I wanted the share of Zn replaced by Cd at which MgZn3O4 (Pm) has a mean nearest-neighbour distance of 2.00 Å, to within 0.01 Å. To find it, I ran WC in SIESTA 5.4.2. I have 0, 33.3, 66.7 and 100 % to choose from when setting up runs, and nothing in between.

First run: 66.7 %, result 2.03 Å. Too high so far. With only one point the direction is unclear, so the second run is at 33.3 %, giving 2.00 Å. The target of 2.00 Å is met within the tolerance, and the search stops.